Calculations with CP2K 2026.2 at the PBE level are employed to determine the pressure at which the lattice parameter a of Ta5NbC6 (P-6) equals 5.268 Å within 0.003 Å. In practice this question can only be addressed at 0, 1.5, 3 and 6 GPa, since these are the only settings at which runs are possible.

A calculation at 6 GPa provides the starting value of 5.242 Å. The result so far was too low, and since pressure usually shortens the lattice parameters, the next run used 1.5 GPa, which gave 5.280 Å. On a linear estimate the target lies at about 2.9 GPa, and at 3 GPa, the nearest setting available, one obtains 5.267 Å. This lies within the tolerance, and the search ended there.

For reference, the table below lists every run discussed so far, arranged in the sequence in which it was performed.

```
pressure (GPa)  a (Å)
6               5.242
1.5             5.280
3               5.267
```